# Screening crystals that contain germanium by band gap

We searched 12 crystals that contain germanium for one with a band gap of 4.050 eV, within 0.200 eV, computing the band gap of each candidate in turn with HSE06 in VASP. Before the calculations, the structures were relaxed with a different method, PBE.

The candidates and their known mean atomic mass are as follows.

```
candidate       structure  mean atomic mass (u)
ZnCdGeO4             Pmma                    45
Zr3SiGe2O12            P2                    36
ScNbGe2O6            Amm2                    38
Li8SiGeO8            Amm2                    16
Hf2GeO6                C2                    58
GeO2               C222_1                    35
Si5Ge                P2/m                    36
GeO2               P6_422                    35
SiGeO4               Pmma                    27
TiPtGe       half-Heusler                   105
ZrPtGe       half-Heusler                   120
MgCdGe2As4            I-4                    73
```

Since crystals that contain germanium with a higher mean atomic mass have mostly shown a smaller band gap in earlier results, the candidates are chosen with this in mind. Starting with TiPtGe, we obtain 1.586 eV. Too low, so a lower mean atomic mass was needed next. MgCdGe2As4, with a mean atomic mass of 73 u, yields 0.802 eV. The outcome for MgCdGe2As4 runs against the rule of thumb, showing that the mean atomic mass does not account for everything. The search continued. Since the result is too low, we chose SiGeO4, whose mean atomic mass is lower at 27 u, and obtained 5.805 eV. A straight line through the last two results puts the target at a mean atomic mass of about 43 u. Of the remaining candidates, ZnCdGeO4 (45 u) comes nearest, and it gives 2.159 eV. As this falls short of the target, we moved to GeO2 (C222_1), a crystal with a lower mean atomic mass (35 u), which gives 4.981 eV. A linear estimate from the last two results points to a mean atomic mass of about 38 u. Among those left, ScNbGe2O6 (38 u) is closest, with a result of 4.038 eV. The target, 4.050 eV, is thus matched within the tolerance, and the search ends with this crystal after six runs.